Which of these 9 crystals of three elements has a Debye temperature of 347.00 K, to within 10.00 K? To find out, we calculate the Debye temperature for one candidate at a time, using PBEsol in the unnamed plane-wave code. Before we start, it helps to look at the known mean atomic mass of each candidate, listed below.

| candidate | structure | mean atomic mass (u) |
|---|---|---|
| Si14SnC | P-42m | 32.7 |
| NbTlO4 | P2/c | 60.2 |
| Ag6TeO6 | R-3 | 67.0 |
| RbBiO2 | R-3m | 81.6 |
| TiNb3N4 | Pmm2 | 47.8 |
| GeSn2C | P-4m2 | 80.5 |
| Cu3AsSe4 | P-43m | 72.7 |
| Ti2GaCu | I4/mmm | 57.3 |
| AlGa4P5 | R3m | 46.1 |

Among crystals of three elements, a higher mean atomic mass mostly goes together with a lower Debye temperature, as earlier results show. This gives us a useful hint for choosing the next candidate. The first candidate is Cu3AsSe4. Its Debye temperature comes out as 231.46 K. Since the value is too low, a crystal with a lower mean atomic mass is chosen next. This is NbTlO4, with 60.2 u, and it gives 349.59 K. That is within the tolerance, which means we have found the crystal we wanted.